For ZrSnO4 (Cmmm), we look for the biaxial strain in the (010) plane that gives a minimum direct gap of 2.54 eV, accepting a deviation of 0.02 eV. The runs are done with VASP 6.6.1 at the PBEsol level. The runs can only be carried out at the following settings: -3, -2, -1 and 0 %.

The starting point is -1 %, with a result of 2.27 eV. That is too low. With one run we cannot tell which way to go, so a second run is made at -3 %. It gives 2.53 eV. The target is reached within the tolerance after two runs, and the search is complete.